I looked among 11 crystals that contain ruthenium for a formation energy of -0.28 eV/atom, within 0.03 eV/atom. The formation energy was calculated for one candidate after another, with PBEsol in GPAW. I start from the mean nearest-neighbour distances obtained in earlier calculations, which the table below gives for each candidate.

```
candidate            mean nearest-neighbour distance (Å)
Ni2RuSn (Heusler)                                   2.58
LaLuRu6Si4 (P6/mmm)                                 2.54
Ru3WGe4 (R3)                                        2.45
CoPdRuSi6 (Imm2)                                    2.33
Ru3Ge (Cu3Au type)                                  2.68
Ti2TaRu3 (P4/mmm)                                   2.66
TiTaCo3Ru3 (P-4m2)                                  2.61
RuPbS4 (Cmmm)                                       2.39
CuRuW2 (I4/mmm)                                     2.68
Ag2AuRu (Pmm2)                                      2.71
Co7Ru (P4/mmm)                                      2.46
```

I relied on a trend seen in earlier results for crystals that contain ruthenium: where the mean nearest-neighbour distance is larger, the formation energy is mostly higher as well.

A first run for Ag2AuRu gives 0.35 eV/atom. The result lies above the target, so the next candidate was Co7Ru, with a smaller mean nearest-neighbour distance of 2.46 Å. Its result is 0.10 eV/atom. That is too high, so I turned next to a crystal with a smaller mean nearest-neighbour distance: CoPdRuSi6, whose mean nearest-neighbour distance is 2.33 Å. It gives -0.43 eV/atom. The linear estimate from the last two results is a mean nearest-neighbour distance of about 2.37 Å. Among the remaining crystals, RuPbS4 with 2.39 Å is nearest, and its result is -0.01 eV/atom. Outcome of the search: no crystal found. Judging from the results and the rule I followed, the mean nearest-neighbour distance of the wanted crystal should lie between 2.33 Å and 2.39 Å, yet no remaining candidate has a value there. Closest result: CoPdRuSi6, -0.43 eV/atom.